**Finding the right biaxial strain in the (11-20) plane for the in-plane stress of Co3Cu (P-3m1)**

The aim was an in-plane stress of 2.2 GPa for Co3Cu (P-3m1), within 0.5 GPa, by adjusting the biaxial strain in the (11-20) plane. All runs were PET-OMat-S calculations in UPET 0.3.1. The set-up only allows runs at -1.5, -0.75, +0.75 and +1.5 %, so I can't check any intermediate values.

To begin with I did a run at +1.5 % and got 4.5 GPa.

So far the value had come out too high. As more stretching needs more tensile stress, the sensible next step was +0.75 %, and that run gave 2.3 GPa. That falls within the tolerance, so no further runs were needed.